**Target Fermi velocity for Pt3Sn (Cu3Au type) and the pressure that gets there**

Aim: find the pressure at which Pt3Sn (Cu3Au type) has a Fermi velocity of 3.32 ×10⁵ m/s, within 0.01 ×10⁵ m/s. The runs use r2SCAN in VASP. For reference, the available settings are 0, 2, 4 and 6 GPa, and no others.

Starting at 0 GPa, the result is 3.24 ×10⁵ m/s. Value too low on the first run, at the limit of the range. With only one side left to try, 4 GPa is the obvious next step. It returns 3.31 ×10⁵ m/s. That is near enough to 3.32 ×10⁵ m/s. Search finished after two runs.